### Which share of K replaced by Cs gives the wanted volume per atom for KCl (rock salt)

I look for the share of K replaced by Cs that gives KCl (rock salt) a volume per atom of 31.093 Å³, within 0.600 Å³. Method: PET-MAD-S 1.6, run in UPET 0.3.1. Runs are possible at 0, 25, 50, 75 and 100 % only.

I begin with 75 % and get 40.463 Å³. The value is too high, and one run gives no direction. Second run at 25 %: 34.882 Å³. The last step went the right way, only not far enough. At 0 % the result is 31.072 Å³. That is within the tolerance, so I stop here.